The share of Mg replaced by Zn is sought at which Mg2GeO4 (spinel) has a density of 4.227 g/cm³ (tolerance 0.090 g/cm³). Runs are done with vdW-DF-C09 in SIESTA. Calculations are restricted to the settings 0, 25, 50, 75 and 100 %.

Run 1 at 100 %: 6.046 g/cm³. Setting 50 % was chosen next. The first run, at the end of the available range, had given a value above the target, which leaves only settings on one side. The run with 50 % gives 5.168 g/cm³. The value moved toward the target without reaching it. A run further on, at 0 %, yields 4.275 g/cm³. The search ends here, since the result is close enough to the target. Total: three runs.